MACE calculations with MACE-MPA-0 guide the search. The target is a uniaxial stress of 3.4 GPa for Sr2NbRuO6 (P4/mmm), within 0.3 GPa. We vary the strain along [110] under uniaxial stress. We restrict the search to the settings we can compute, which are -2, -1, +1 and +2 %.

Run one uses −1 % and yields −1.7 GPa. Our current result is too low. Because more stretching needs more tensile stress, we choose +2 % next. That run gives 3.4 GPa. This meets the target. At +2 % the value is 3.4 GPa, close enough to 3.4 GPa. The search takes two runs.